Calculations with MACE-MPA-0 in MACE are used to find, among 10 crystals that contain nitrogen, one with a mean nearest-neighbour distance of 2.040 Å within 0.030 Å. Each calculation treats a single candidate. The candidates are listed below with their mean atomic mass, which is known beforehand.

| candidate | mean atomic mass (u) |
|---|---|
| ZrHf2NbN4 (Pmm2) | 75 |
| GdYN2 (P4/mmm) | 69 |
| Ti3NbN4 (P4/mmm) | 37 |
| BaSi6N8 (Imm2) | 28 |
| InB3N4 (P-43m) | 25 |
| HfSi5N8 (I-4) | 31 |
| Sc2GaInN4 (Pm) | 41 |
| Cs2CdFeGe6N6 (Fm-3m) | 60 |
| In4Sb2PN (R3m) | 93 |
| Cr2Mo2CN3 (P-6m2) | 44 |

Earlier results for crystals that contain nitrogen show that those with a higher mean atomic mass mostly have a larger mean nearest-neighbour distance. This guides the choice of the next candidate.

1. In4Sb2PN is calculated first and gives 2.528 Å.
2. The result exceeds the target. The next candidate is therefore Cs2CdFeGe6N6, whose mean atomic mass is lower at 60 u. Its result is 2.113 Å.
3. Too high a result calls for a lower mean atomic mass. The candidate Cr2Mo2CN3, at 44 u, gives 2.090 Å.
4. Since the value is too high, the search moves to a lower mean atomic mass and takes Sc2GaInN4 (41 u), which yields 2.045 Å.

The crystal thus meets the target of 2.040 Å, and no further candidate is examined.